The question here is which biaxial strain in the (0001) plane gives ScGa2InO6 (P3m1) a volume per atom of 11.829 Å³, to within 0.010 Å³. Calculations with PET-OMat-S+D3(BJ), run in UPET, are used to answer it. The possible settings for a run are limited to -0.5, 0, +0.5 and +1 %, so the answer has to be found among these values.

A first calculation at 0 % returns 11.783 Å³. Because stretching a crystal usually gives it more volume, a result that is too low tells us which side to search next. The protocol takes +1 % and obtains 11.929 Å³. From the last two results a linear estimate of +0.32 % follows. The nearest available setting to this is +0.5 %, which gives 11.856 Å³. The search ends without a match. Between 0 % and +0.5 % there is no further setting, and the target of 11.829 Å³ lies between their results. Neither is close enough. The nearer result belongs to +0.5 %, namely 11.856 Å³. Interpolating linearly, the target would be reached at about +0.32 %.